Among 10 films with (10-10) faces, one with an ionisation energy of 4.3 eV, within 0.1 eV, was sought. Candidates were calculated one after another with PBE, using SIESTA 5.4.2. Structural relaxation had been done beforehand with PBEsol.

The following table lists the band gap of every candidate, as obtained in earlier calculations.

```
candidate          crystal structure                    film  band gap (eV)
Al2InN3(10-10)                     –  8 Å, In at the surface          0.606
GaInO3(10-10)               P6_3/mmc                  11.5 Å          1.074
SiC(10-10)                  wurtzite        13.3 Å, H-capped          2.616
Sc2GaInO6(10-10)               P-3m1                   5.8 Å          1.405
GaAs(10-10)                 wurtzite                   6.9 Å          1.222
ScAl2Ga3N6(10-10)               P31m                  14.5 Å          2.413
HgTe(10-10)                 wurtzite                   4.0 Å          1.357
Al6SeC3S2(10-10)                P31m                   5.2 Å          0.796
ZrHfC2(10-10)                   R-3m                   3.8 Å          0.410
InN(10-10)                  wurtzite                   9.2 Å          0.458
```

The search was guided by a trend seen earlier for films with (10-10) faces: where the band gap was larger, the ionisation energy was mostly higher as well.

For the first candidate, SiC(10-10), the result was 4.9 eV. A candidate with a smaller band gap was needed because the result was too high. Sc2GaInO6(10-10), with 1.405 eV, gave 5.8 eV. Contrary to the rule of thumb, Sc2GaInO6(10-10) gave a value further from the target. The band gap alone did not decide the outcome. To bring the value down, ZrHfC2(10-10) was calculated next, its band gap being 0.410 eV and thus smaller. The result was 3.3 eV. The straight line through the last two points reached the target at a band gap near 0.808 eV. The next candidate was therefore Al6SeC3S2(10-10), whose band gap is 0.796 eV. It gave 4.3 eV. As this crystal met the target of 4.3 eV, it was taken as the result of the search.